## Tuning the mean nearest-neighbour distance of HfTi2SiO8 (Pmmm) through the pressure

The aim of this part of the work was to locate the pressure for which the mean nearest-neighbour distance of HfTi2SiO8 (Pmmm) equals 1.9209 Å within a tolerance of 0.0020 Å. The calculations were carried out with PBE in CP2K 2026.2. Since runs are possible only at 0, 2.5, 5 and 7.5 GPa, the answer is restricted to these values.

At 2.5 GPa, the initial run gives 1.9156 Å.
It is known that pressure usually brings the atoms closer together. As the current result was too low, this pointed to 0 GPa as the next setting, and the run there gave 1.9240 Å.
Between the neighbouring settings 0 GPa and 2.5 GPa the result passes the target of 1.9209 Å, yet neither setting gives a value within the tolerance, so the search concluded without a match. The nearer result belongs to 0 GPa (1.9240 Å), and interpolating linearly suggests the target would be met at about 0.9 GPa.